The task is to find the pressure at which TaPb2BiO6 (P4/mmm) has a volume per atom of 14.92 Å³, within 0.05 Å³. I use SevenNet-0 in SevenNet for the calculations. Keep in mind that the calculations cover just 0, 3, 6 and 9 GPa. Values in between were not computed.

My first run, at 0 GPa, gives 15.69 Å³.

The current result is too high. I use the fact that pressure lowers the volume per atom to choose the side, and run 3 GPa. The result is 15.28 Å³.

According to a linear estimate from the last two runs, about 5.6 GPa should hit the target. The nearest available choice is 6 GPa. It yields 14.92 Å³.

Close enough: the search finishes here, after three runs in total.